# Debye temperature across crystals that contain calcium: search for a target value

I wanted to find which of 12 crystals that contain calcium has a Debye temperature of 282.9 K, within 10.0 K, calculating the Debye temperature for one candidate at a time with PET-OMat-S in UPET 0.3.1. For each candidate, the mean nearest-neighbour distance from earlier calculations is as follows.

| candidate | mean nearest-neighbour distance (Å) |
|---|---|
| CaFeSbF (P4/nmm) | 2.4733 |
| SrCaAsCl (Pmmm) | 2.9187 |
| CaGa2Te4 (Cccm) | 2.7669 |
| BaCaH4 (Pmn2_1) | 2.4065 |
| BaCaLi2Sb2 (P-3m1) | 3.0281 |
| CaY2TeSe3 (Pm) | 2.8942 |
| CaCo2O6 (P-31m) | 1.8988 |
| Sr7CaIn2Bi2 (Fmm2) | 3.4228 |
| CaCd (CsCl type) | 3.3351 |
| Ba2CaTeO6 (Fm-3m) | 2.2019 |
| Ca2TiVO6 (P4/mmm) | 2.0876 |
| CaRu4Sb12 (Im-3) | 2.6941 |

Earlier results for crystals that contain calcium show that those with a larger mean nearest-neighbour distance mostly have a lower Debye temperature. I use this to guide the choice.

I started with CaGa2Te4 and obtained 165.8 K. To bring the value up, I picked Ba2CaTeO6, with a smaller mean nearest-neighbour distance (2.2019 Å), and got 436.9 K. A straight line through the last two results puts the target at a mean nearest-neighbour distance of about 2.5229 Å. Of the remaining candidates, CaFeSbF comes nearest (2.4733 Å), and it gave 282.6 K. This crystal is the one I was looking for.